Here the biaxial strain in the (10-10) plane is varied until the calculated mean nearest-neighbour distance of Co4Si3Ge (R3) lies within 0.0020 Å of 2.3292 Å. All runs use MACE-MPA-0 in MACE 0.3.16. Runs are possible only at the following settings: -3.6, -2.4, -1.2 and 0 %.

At -1.2 %, the starting point, the result is 2.3167 Å.

It is known that stretching a crystal usually moves its atoms apart. With the value so far too low, the workflow continues on the side this indicates and calculates 0 %, which yields 2.3293 Å. After two runs, the setting 0 % gives 2.3293 Å, close enough to 2.3292 Å to end the search.